Solving for the biaxial strain in the (001) plane at which Sn2Se3S (P2/m) reaches a target mean nearest-neighbour distance

The biaxial strain in the (001) plane is varied for Sn2Se3S (P2/m). The aim is a mean nearest-neighbour distance of 2.7216 Å, with a tolerance of 0.0020 Å. VASP computes each run with PBE+D3(BJ). The search is limited to the settings 0, +1.2, +2.4 and +3.6 %.

A run at +2.4 % comes first. It returns 2.7087 Å. The value so far is too low. We know that stretching a crystal usually moves its atoms apart. The next setting is therefore +3.6 %. It gives 2.7216 Å. 2.7216 Å is close enough to 2.7216 Å. The search ends at +3.6 %, after two runs.